**Screening of crystals that contain antimony for a target band gap**

The task was to find which of 13 crystals that contain antimony had a band gap of 1.65 eV, within 0.07 eV. The band gap was calculated with LAK in VASP 6.6.1 for one candidate at a time. All crystals had first been relaxed with PBEsol, and these structures were then used for the calculations.

The table below gives the mean atomic mass of every candidate, which was known before the search.

\begin{tabular}{lrr}
\hline
candidate & structure & mean atomic mass (u) \\
\hline
In7Sb5As2 & R3m & 111.60 \\
AuSbO2 & R-3m & 87.68 \\
Al2InSbAs2 & Imm2 & 73.40 \\
SrAl2InSb & P3m1 & 75.63 \\
MgAgSb & half-Heusler & 84.64 \\
Co2SbAs & Cm & 78.64 \\
In8Sb7As & Fmm2 & 115.36 \\
GaSb2N3 & Cm & 59.21 \\
Ga5Sb2As2P & R3m & 77.30 \\
AlGa3Sb2N2 & Cmm2 & 63.46 \\
CaMg2Sb2 & P-3m1 & 66.44 \\
Li7SbO6 & R3 & 19.02 \\
GaInSb2 & R-3m & 107.02 \\
\hline
\end{tabular}

Among crystals that contain antimony, a higher mean atomic mass had mostly come with a smaller band gap in earlier results, so this trend was followed when picking candidates. The search began with SrAl2InSb. Its band gap came out as 0.00 eV. The value was too low. The next candidate therefore had a lower mean atomic mass: AlGa3Sb2N2, with 63.46 u, which gave 0.00 eV. Since the result was below the target, I moved to a lower mean atomic mass and took Li7SbO6 (19.02 u). This gave 4.73 eV. A linear estimate from the last two results placed the target at a mean atomic mass of about 47.96 u. The nearest candidate left was GaSb2N3 (59.21 u), which gave 1.07 eV. The search was stopped because no untried candidate had a mean atomic mass between 19.02 u and 59.21 u, which was the range where the results and the search rule placed the wanted crystal. The nearest value found was 1.07 eV, for GaSb2N3.